This section shows how the share of Si replaced by Ti needed for a density of 1.801 g/cm³ in SiO2 (P6_3/mmc) can be found by calculation. We accept a deviation of 0.007 g/cm³ and use SevenNet-l3i5+D3(BJ) in SevenNet. In the present case, a calculation can be run at 0, 25, 50, 75 and 100 % only.

To begin with, we try 75 %, and the result is 1.832 g/cm³. We are above the target, and from one result we cannot yet tell the direction. We therefore calculate at 50 % as well, with the result 1.859 g/cm³.

The last step went the wrong way, so we turn to the other side and try 100 %. This gives 1.796 g/cm³. This lies within the tolerance, and we stop the search at this point.